The question is which strain along [001] under uniaxial stress brings the volume per atom of ZrTi3Si4Ge4 (C2) to 15.876 Å³, within 0.009 Å³. It is answered by PBE calculations carried out with CP2K 2026.2. Runs are available at -1, -0.5, 0, +0.5 and +1 % and at no intermediate or further settings.

A first run at 0 % results in 15.954 Å³. It is known that stretching a crystal usually gives it more volume. With the current value too high, this points to -0.5 % as the next setting. The run gave 15.911 Å³. A linear estimate from the last two results gives about -0.91 %. The closest setting that can be used is -1 %, and it gives 15.870 Å³. This meets the target within the tolerance. The search stops here, with three runs made in total.